# Crystals of space group C2/m with a given minimum direct gap

Among 13 crystals of space group C2/m, one with a minimum direct gap of 0.5 eV within 0.1 eV is sought. PBEsol calculations in VASP treat one candidate at a time. Earlier calculations give the mean nearest-neighbour distance of each candidate, listed below.

```
candidate   mean nearest-neighbour distance (Å)
ZrSiO4                                     1.76
NbCuO3                                     1.83
Y2ScAlN4                                   2.24
CaYbMg4Bi4                                 2.97
InAsOF5                                    1.86
Al3BN4                                     1.70
BaW2S6                                     2.41
YSc2In2N5                                  2.26
TaPb2BiO6                                  2.13
Mg6ZnO7                                    2.10
HfSn3O8                                    2.07
Mg4ZnO5                                    2.10
LaTa3O9                                    2.00
```

Within crystals of space group C2/m, earlier data link a larger mean nearest-neighbour distance with a smaller minimum direct gap in most cases. This guides the choice, and the rule is not applied beyond crystals of space group C2/m. First candidate: BaW2S6, giving 0.8 eV. The next candidate, CaYbMg4Bi4, has a larger mean nearest-neighbour distance of 2.97 Å and gives 0.5 eV. The search stops here, since this crystal meets the target. Total: two runs.